The aim of this part of the work was to locate the number of layers for which the band gap of ZrS2 (CdI2 type) equals 1.327 eV within a tolerance of 0.010 eV. The calculations were carried out with SCAN in VASP. Structural relaxation had been carried out separately with PBE+D3(BJ) before the properties were computed. Since runs are possible only at 1, 2, 3 and 4 layers, the answer is restricted to these values.

An initial calculation at 3 layers yields 1.285 eV. The value is below the target, but a single point cannot reveal which way to move, so a further calculation at 1 layer was performed. It gives 1.422 eV. Since the target falls between the values obtained at 1 layer and 3 layers, we chose 2 layers, which lies between them, and obtained 1.325 eV. This is close enough to the target of 1.327 eV to fall within the tolerance, which ended the search.